For Sc2AlGaO6 (P-6m2), we searched for the pressure at which the minimum direct gap equals 5.754 eV to within 0.030 eV, using HSE06 as implemented in VASP 6.6.1. All structures were taken from an earlier relaxation with LDA. Runs could be performed only at 0, 4, 8, 12 and 16 GPa.

A first run at 8 GPa gives 5.692 eV. The value is below the target. Since one run alone cannot tell us which way to go, we tried 4 GPa next and obtained 5.550 eV.

The last step took the value further from the target. Going the other way, to 16 GPa, gives 5.944 eV. A straight line through the last two runs reaches the target at about 10.2 GPa. The nearest available setting is 12 GPa, which gives 5.822 eV. The search ends without a setting that satisfies the tolerance. Although the target of 5.754 eV falls between the results at 8 GPa and 12 GPa, both miss it by more than the tolerance. The nearer result is that of 8 GPa, at 5.692 eV, and interpolating linearly gives about 9.9 GPa.